**Screening crystals of three elements for a wanted Young's modulus**

Here there are 11 crystals of three elements, and the goal is the one whose Young's modulus comes to 399 GPa, within 7 GPa. Each candidate is calculated separately with MACE-MPA-0+D3(BJ), using MACE.

Here is the mean nearest-neighbour distance for each candidate, taken from earlier calculations:

| candidate | structure | mean nearest-neighbour distance (Å) |
|---|---|---|
| Mg2Ge3O8 | C2/m | 1.9062 |
| Mg2Zn3O5 | I-4m2 | 1.9791 |
| SrZrO3 | cubic perovskite | 2.2600 |
| Sb2Te2Se | P-1 | 2.9338 |
| TiSiO4 | Cmmm | 1.8185 |
| Al2CdTe4 | spinel | 2.7907 |
| B6Sb5N | P31m | 1.9765 |
| MnCdSe2 | Cm | 2.5604 |
| In3SbAs2 | Pm | 2.6766 |
| TaSbO5 | Amm2 | 1.9400 |
| NbAlO4 | Pnc2 | 1.8905 |

So, going by earlier results for crystals of three elements, a larger mean nearest-neighbour distance mostly means a lower Young's modulus, and that is how the candidate is chosen.

The first calculation is for Sb2Te2Se, and the result is 43 GPa.

The value is too low. The next choice is therefore TiSiO4, which has a smaller mean nearest-neighbour distance of 1.8185 Å, and its result is 395 GPa.

So the search stops here, since this crystal is the one we were after, found after two runs.